Goal: a lattice parameter c of 8.6688 Å (tolerance 0.0100 Å) for Si2GeSn3N8 (Pm), by adjusting the share of Sn replaced by Hf. Method: PET-OMat-S in UPET 0.3.1. My runs are restricted to a fixed set of settings, namely 0, 33.3, 66.7 and 100 %.

I began with a run at 0 %, which gave 8.4476 Å. I started at the end of the available range and got a value that was too low. That leaves only the settings on one side, and I continued with 66.7 %, which gave 8.7001 Å.

With the target between 0 % and 66.7 %, the next run was at 33.3 %. The result was 8.6270 Å. I found no setting that gives 8.6688 Å within the tolerance. The settings 33.3 % and 66.7 % are adjacent, and their results lie on either side of the target without reaching it. Of the two, 66.7 % comes closest with 8.7001 Å. Interpolating linearly, the target would be reached at about 52 %.